Finding the pressure that gives TiAlBi2O6 (P4/mmm) a target lattice parameter c

We want the lattice parameter c of TiAlBi2O6 (P4/mmm) to come to 7.73 Å, give or take 0.01 Å, and we look for the pressure that does this. Each run is a PBE calculation in VASP 6.6.1. We can only run the calculation at the following settings: 0, 1.5, 3 and 6 GPa.

Our first calculation is at 0 GPa. It gives 7.77 Å.

So far the result is too high. We know that pressure usually shortens the lattice parameters, and this tells us which side to move to. The next setting is 3 GPa, and it gives 7.72 Å.

That is within the tolerance, and the search ends here.